Searching crystals that contain osmium for a chosen shear modulus

Let's find which of 15 crystals that contain osmium reaches a shear modulus of 96 GPa, within 4 GPa. The shear modulus of each candidate comes from PET-OMat-S in UPET, one at a time.

Earlier calculations give us the volume per atom for each candidate. They are collected here:

```
candidate	volume per atom (Å³)
YOs2ReSi2 (Cmmm)	16.547
Fe2NiOsB4 (Pm)	8.573
OsSi (P2_13)	13.778
OsP2 (Pnnm)	14.954
Co2Os (C2/c)	11.738
Ta2VOs (Heusler)	15.915
ThOs2 (cubic Laves)	19.259
Ta2OsMo (Heusler)	16.450
CsOs2S6 (Fd-3m)	25.299
CoOs5 (R32)	13.786
MnGaPtOs (R3m)	14.357
Mg4OsN4 (P-43m)	12.734
RuOsP4 (P2_1/c)	14.858
Ni3OsB4 (Pm)	8.617
RbOs2S6 (Fd-3m)	24.953
```

For crystals that contain osmium, the volume per atom and the shear modulus have mostly moved in opposite directions in earlier results: a larger volume per atom, a lower shear modulus. That tells us where to look next. We start with RuOsP4, and its shear modulus comes out at 131 GPa. Since that's too high, we look for a larger volume per atom. For YOs2ReSi2 the volume per atom is 16.547 Å³, and the result is 67 GPa. A linear estimate from the last two results points to a volume per atom of roughly 15.782 Å³. So we take Ta2VOs, whose volume per atom is 15.915 Å³, and get 94 GPa. So this crystal is the match, and the search ends after three runs.